### Screening crystals of space group I4mm by formation energy

Using PBEsol in SIESTA, we work through 10 crystals of space group I4mm, one at a time, in search of a formation energy of -0.264 eV/atom within 0.060 eV/atom.

Previous calculations already determine the mean nearest-neighbour distance for every candidate, which the table summarises.

| candidate | mean nearest-neighbour distance (Å) |
|---|---|
| W3MoSi7Ge | 2.597 |
| VW3Si7Ge | 2.571 |
| AlWMo | 2.676 |
| GaIn6As2P5 | 2.651 |
| LaAl3Pt | 2.627 |
| CaCuPbO4 | 2.033 |
| SrAgGe3 | 2.762 |
| RbKNb2O6 | 2.111 |
| AlCoRu | 2.502 |
| SrCuPbO4 | 2.073 |

For crystals of space group I4mm, earlier results link a larger mean nearest-neighbour distance to a mostly higher formation energy, and the search relies on this link. The search starts at SrCuPbO4, whose formation energy is -1.529 eV/atom. The result is too low. A larger mean nearest-neighbour distance points to AlCoRu, with 2.502 Å, and the calculation gives -0.256 eV/atom. The result matches the target within the tolerance, which identifies this crystal as the one sought.